Which of 11 crystals that contain arsenic has a maximum zone-centre phonon frequency without LO shift of 377 cm⁻¹, within 7 cm⁻¹? We calculate the maximum zone-centre phonon frequency without LO shift with r2SCAN in the unnamed plane-wave code, one candidate at a time.

The following table collects the volume per atom of the candidates, as obtained in earlier calculations.

\begin{tabular}{lrr}
\hline
candidate & structure & volume per atom (Å³) \\
\hline
GaIn6As7 & R3m & 27.7 \\
Ga2In2Bi3As & Pmm2 & 32.6 \\
AlGaIn2AsN3 & Cm & 15.5 \\
Ga4SbAs3 & Amm2 & 24.2 \\
GaInAsP & Pmc2\_1 & 24.2 \\
Ga4AsP3 & P3m1 & 20.9 \\
CdPbAs2 & I-42d & 30.0 \\
Ga6Sb3AsP2 & Pmm2 & 24.8 \\
ZnCdSi2As4 & I-4 & 22.7 \\
Cu3As & ReO3 type & 23.2 \\
Al2CuAsTe2 & I-4m2 & 25.8 \\
\hline
\end{tabular}

Among crystals that contain arsenic, a larger volume per atom has mostly gone with a lower maximum zone-centre phonon frequency without LO shift in earlier results. This guides which candidate to try next.

We start with Ga4SbAs3, which gives 259 cm⁻¹.

The result lies below the target, so we pick Ga4AsP3, whose volume per atom of 20.9 Å³ is smaller. Its result is 382 cm⁻¹.

The result is within the tolerance, so this is the crystal we were looking for.